Si6SnC7 (R3m): setting the band gap by biaxial strain in the (0001) plane

For Si6SnC7 (R3m), the question is which biaxial strain in the (0001) plane gives a band gap of 2.064 eV, to within 0.004 eV. It is answered with GFN1-xTB calculations in tblite 0.8.0. All structures were relaxed with r2SCAN before these calculations. Runs can be performed only at -2, -1, 0, +1 and +2 %.

Starting at 0 % gives 1.984 eV. As the value is too low and the direction is not yet known, the next run is at +1 %. It yields 2.050 eV. The direction is right, the step too small. A run further on, at +2 %, yields 2.061 eV. That is close enough to 2.064 eV, and the search finishes here.